FeNiPt2 (Pmm2): finding the share of Pt replaced by Co that gives the wanted volume per atom

Target: a volume per atom of 13.19 Å³ for FeNiPt2 (Pmm2), within 0.20 Å³. To get there, the share of Pt replaced by Co is changed and each run is calculated in UPET 0.3.1 with PET-OMat-S. Runs can be done only at 0, 25, 50, 75 and 100 %.

Run 1, at 50 %, yields 12.46 Å³. Since the value is too low and the trend is unknown, a test run follows at 75 %: 11.73 Å³. On a linear estimate the target lies at about 25 %. The closest setting that can be run is 25 %: 13.15 Å³. That is within the tolerance of the target, so the search stops here.

Each run from the steps above appears here in sequence.

| share replaced (%) | volume per atom (Å³) |
|---|---|
| 50 | 12.46 |
| 75 | 11.73 |
| 25 | 13.15 |